This memo reports a search for the share of Au replaced by Cd at which YAuSn (P6_3mc) has a density of states near the Fermi level of 0.320 states/eV per atom, to within 0.004 states/eV per atom. All runs use PBEsol in VASP. Only the following settings can be checked: 0, 8.33, 16.67 and 25 %.

A first calculation at 8.33 % returns 0.263 states/eV per atom.

Since the value is too low and the direction is not yet known, a second run was made at 0 %. It gives 0.221 states/eV per atom.

Drawing a straight line through the last two results puts the target near 19.6 %. At 16.67 %, the nearest setting available, the result is 0.309 states/eV per atom.

The trend is right but the step was too small, so 25 % was tried next, giving 0.318 states/eV per atom.

Result within tolerance: 25 %, giving 0.318 states/eV per atom. Runs made: four runs.